Target: a density of 7.93 g/cm³ for NbWO4 (Cmmm), within 0.01 g/cm³, set by biaxial strain in the (001) plane. Runs use PBE in VASP. Calculations are available only at -0.8, 0, +0.8 and +1.6 %.

The first run, at 0 %, gives 8.10 g/cm³. The value so far is too high. Since stretching a crystal usually lowers its density, the next setting is +0.8 %, which gives 8.02 g/cm³. A linear estimate from the last two runs puts the target near +1.70 %. The closest setting available is +1.6 %, which gives 7.93 g/cm³. This meets the target within the tolerance, and no further runs are needed.

All runs described above, in order of execution:

```
strain (%),density (g/cm³)
0,8.10
0.8,8.02
1.6,7.93
```